### Thickness of a film with (10-10) faces as a control on the mean nearest-neighbour distance of Ru (hcp)

Our target is a mean nearest-neighbour distance of 2.608 Å for Ru (hcp), within 0.002 Å. We vary the thickness of a film with (10-10) faces and calculate each setting with PBEsol in Quantum ESPRESSO. We treat the settings as a discrete list: 4.7, 7, 9.3 and 11.7 Å. A run at any value outside this list is not possible.

We begin at 7 Å, which gives 2.593 Å. The result is below the target. To find the direction, we run at 4.7 Å as well, and obtain 2.565 Å. This step takes us further from the target, so we try 11.7 Å on the opposite side. It gives 2.608 Å. That value lies close enough to the target, 2.608 Å, and we stop after three runs.